Which of 11 crystals that contain gallium has an effective hole mass of 0.263 mₑ, within 0.010 mₑ? We calculate the effective hole mass one candidate at a time with r2SCAN+D3(BJ) in VASP.

From earlier calculations, the band gap of each candidate is already known:

| candidate | structure | band gap (eV) |
|---|---|---|
| Ga2InTeSe2 | Cm | 0.89 |
| AlGa2In5Te3Se5 | Pm | 0.78 |
| Ga3SbTe4Se2 | Pm | 0.55 |
| GaBAsN | Amm2 | 1.76 |
| Al2Ga4Se3S3 | Cm | 1.74 |
| Ga2In4TeSe5 | Cm | 0.73 |
| Ga4Te3Se | P-6m2 | 0.34 |
| GaTe | C2/m | 1.29 |
| AlGaO3 | R3m | 2.71 |
| Ga3InS4 | Cm | 1.74 |
| GaIn3Te4 | P3m1 | 0.57 |

The choice is guided by earlier results for crystals that contain gallium, where a larger band gap mostly went along with a larger effective hole mass.

The first candidate is Ga4Te3Se, with an effective hole mass of 0.175 mₑ.

That's too low, so next is a crystal with a larger band gap: Ga2In4TeSe5, at 0.73 eV. It gives 0.238 mₑ.

A straight line through the last two results puts the target at a band gap of about 0.88 eV. Of the remaining candidates, Ga2InTeSe2 comes closest, with 0.89 eV, and gives 0.261 mₑ.

The value is within the tolerance, so the search ends with this crystal after three runs.